Crystals that contain phosphorus: looking for a chosen minimum optical phonon frequency

The aim is a crystal with a minimum optical phonon frequency of 147.52 cm⁻¹, within 5.00 cm⁻¹, chosen from 13 crystals that contain phosphorus. Candidates are calculated one by one with PET-OMat-S in UPET.

The table below lists the bulk modulus of every candidate, taken from earlier calculations.

```
candidate            bulk modulus (GPa)
GaAlP2 (P3m1)                     79.32
Ga5AsP4 (R3m)                     72.08
In5SbP4 (I-4m2)                   52.09
Ga2InSbP2 (Imm2)                  56.57
Al5AsP3N (Cm)                     86.16
Al3P2N (Imm2)                    100.70
Al3GaInP5 (R3m)                   75.55
V2PN (R-3m)                      211.41
Al2In4Sb3P3 (P3m1)                49.48
In2AsP (Pm)                       52.56
LiMgP (P-62m)                     59.27
Mn2P (I4/mcm)                    123.80
Ga2In2SbAs2P (Pmm2)               51.44
```

I rely on a pattern seen earlier for crystals that contain phosphorus: those with a higher bulk modulus mostly show a higher minimum optical phonon frequency. I start with In2AsP, whose minimum optical phonon frequency comes out at 41.20 cm⁻¹. Too low, then. I move to Al3P2N, whose bulk modulus is higher at 100.70 GPa, and get 147.53 cm⁻¹. That is within the tolerance, so this is the crystal I was looking for.